So here's the problem: for FePt3 (P4/mmm), what biaxial strain in the (001) plane gives a volume per atom of 14.44 Å³, to within 0.01 Å³? We'll work it out with PBEsol calculations in GPAW 26.7.0. We can only run the calculation at a fixed set of settings, namely 0, +0.75, +1.5 and +2.25 %.

The first run, at +1.5 %, gives 14.52 Å³. The current value is too high. It is known that stretching a crystal usually gives it more volume. Following that, the next setting is 0 %, with a result of 14.36 Å³. If we draw a straight line through the last two runs, it reaches the target at about +0.75 %. The nearest setting we can use is +0.75 %, and that gives 14.44 Å³. That's close enough to 14.44 Å³: +0.75 % gives 14.44 Å³, and we needed three runs.